r2SCAN calculations in VASP locate the pressure that gives Rb2SnCl6 (Fm-3m) a lattice parameter a of 9.9755 Å, within 0.0200 Å. We can run calculations only at 0, 0.5, 1, 1.5 and 2 GPa.

The first run, at 0 GPa, gives 10.1559 Å. The current result is too high, and pressure usually shortens the lattice parameters. The search therefore tries 1 GPa next and obtains 9.9694 Å. This lies within the tolerance around the target of 9.9755 Å, so the search stops after two runs. Interpolation places exactly 9.9755 Å at about 0.967 GPa.